The question is which of 11 crystals that contain gallium has an effective electron mass of 0.15 mₑ, within 0.01 mₑ. The effective electron mass is calculated with revPBE in GPAW, one candidate at a time. Structures came from an earlier relaxation with PBE.

From earlier calculations, the band gap of each candidate is already known:

```
candidate   structure  band gap (eV)
ZnGa4HgS8          C2          1.725
AlGaCu2O4        Pnnm          1.283
Ga6SbAs2P3         C2          0.624
AlGaIn2N4          Cm          0.773
AlGaInP3         P3m1          1.116
Al3GaB2As6         Cm          0.430
AlGaIn3P5          Cm          1.028
Ga6Sb2AsP3         C2          0.330
Ca4LiGaAs4         Cm          0.300
GaIn3O6            R3          1.213
K2NaGaP2         Ibam          1.490
```

Among crystals that contain gallium, a larger band gap mostly goes with a larger effective electron mass, at least in earlier results. That is a useful guide here.

1. First up is AlGaIn2N4, which gives 0.11 mₑ.
2. Since the result is below the target, I picked AlGaIn3P5, with a larger band gap of 1.028 eV, and got 0.09 mₑ.
3. Against expectation, AlGaIn3P5 lands further from the target, which shows that band gap isn't the only factor. With the last result too low, GaIn3O6 follows (band gap 1.213 eV, which is larger), and it gives 0.15 mₑ.

It falls within the tolerance, so the crystal has been found.